Search among crystals that contain scandium for a target effective electron mass

Sought: one of 8 crystals that contain scandium with an effective electron mass of 1.103 mₑ, within 0.070 mₑ. Candidates are calculated one at a time with LAK in VASP. Earlier calculations provide the minimum direct gap listed below for each candidate.

| candidate | structure | minimum direct gap (eV) |
|---|---|---|
| ScTaSn2O6 | Fm-3m | 2.451 |
| SrSc2TiO6 | R32 | 2.472 |
| ScGa2BN4 | Pm | 2.812 |
| Sc2GaN3 | P-3m1 | 2.567 |
| YScInN3 | P3m1 | 2.577 |
| LaScAl2O6 | R32 | 4.312 |
| ScAlInN3 | P3m1 | 2.882 |
| Sc2Si2O7 | C2/m | 5.176 |

Earlier results for crystals that contain scandium show that a larger minimum direct gap mostly goes with a larger effective electron mass. This guides the choice of candidates.

1. The first candidate is ScGa2BN4, with an effective electron mass of 0.275 mₑ.
2. The value lies below the target, so LaScAl2O6 is chosen for its larger minimum direct gap, 4.312 eV. It yields 2.146 mₑ.
3. The value lies above the target, so ScAlInN3 is chosen for its smaller minimum direct gap, 2.882 eV. It yields 0.608 mₑ.

No candidate was found for the target of 1.103 mₑ. The expected minimum direct gap lies between 2.882 eV and 4.312 eV, as set by the results and the search rule, and no untried candidate has a value there. ScAlInN3 came closest, with 0.608 mₑ.